Searching crystals that contain sulfur for a given density

The search covers 12 crystals that contain sulfur and seeks a density of 3.47 g/cm³, within 0.10 g/cm³. Each step is one r2SCAN+rVV10 calculation in VASP. Each candidate's mean atomic mass, known in advance, is given below.

| candidate | structure | mean atomic mass (u) |
|---|---|---|
| HfSeS | P-3m1 | 96.51 |
| WSnSe2S2 | P3m1 | 87.44 |
| TiSn2Se2S4 | Cm | 63.50 |
| Rb2S | antifluorite | 67.67 |
| LiInS2 | R-3m | 46.47 |
| Ge8Te3Se4S | Pm | 81.99 |
| Pd3PtS4 | Fmmm | 80.32 |
| Al4TeSe2S | P3m1 | 53.19 |
| YAgS2 | P-42_1m | 65.22 |
| TiS3 | P2_1/m | 36.01 |
| Ge2SeS | P1 | 64.07 |
| SbAsTe2S | R3m | 96.79 |

Guide: among crystals that contain sulfur, earlier results link a higher mean atomic mass with a higher density in most cases. First candidate: TiS3, with 3.22 g/cm³. The value falls short of the target, so the choice moves to a higher mean atomic mass. Al4TeSe2S (53.19 u) gives 3.45 g/cm³. This is the crystal sought, and the search stops here after two runs.